## Locating a desired elastic constant C11 among crystals that contain gallium

Calculations with MACE-MPA-0 in MACE, performed for one candidate at a time, were used to find which of 9 crystals that contain gallium has an elastic constant C11 of 278.0 GPa, within 9.0 GPa.

For each candidate, the table below lists the mean nearest-neighbour distance from earlier calculations.

| candidate | mean nearest-neighbour distance (Å) |
|---|---|
| GaTe (rock salt) | 2.96 |
| Al2Ga3InN6 (P3m1) | 1.95 |
| La2GaAgAu4 (R-3m) | 2.94 |
| Ga2Cu3Ag3 (P-6m2) | 2.72 |
| Al4GaSb2As3 (I-4m2) | 2.54 |
| Ga2CO (R-3m) | 2.16 |
| Ga2InB2P5 (I-4m2) | 2.20 |
| GaInS2 (R3m) | 2.58 |
| Ga4Co (Im-3m) | 2.39 |

The choice of the next candidate was based on earlier results for crystals that contain gallium, in which a larger mean nearest-neighbour distance mostly accompanies a lower elastic constant C11.

Starting with Al4GaSb2As3, we obtain an elastic constant C11 of 109.0 GPa. Being too low, the value calls for a smaller mean nearest-neighbour distance. For Al2Ga3InN6, with 1.95 Å, the result is 313.7 GPa. From the last two results, a straight line meets the target at a mean nearest-neighbour distance of roughly 2.05 Å. Among those left, Ga2CO is nearest with 2.16 Å, and its result is 283.5 GPa. No other candidates were needed, because this crystal meets the target of 278.0 GPa within the tolerance.